Below, the biaxial strain in the (001) plane is varied for LaMnCo (Imma) until its volume per atom lies within 0.04 Å³ of 17.20 Å³. The calculations were done in UPET with PET-OMat-S. Calculations are available only at the following settings: -3, -1.5, 0, +1.5 and +3 %.

At 0 %, the first run gives 17.53 Å³. We know that stretching a crystal usually gives it more volume. With the value too high, the next run uses -3 % and gives 17.03 Å³.

The last two runs, joined by a straight line, point to about -2.0 %. The nearest available setting is -1.5 %. It gives 17.22 Å³. With this result the target of 17.20 Å³ is met, and the search ends.

Here are all the runs from this section, in the order they were made.

```
strain (%)  volume per atom (Å³)
0                          17.53
-3                         17.03
-1.5                       17.22
```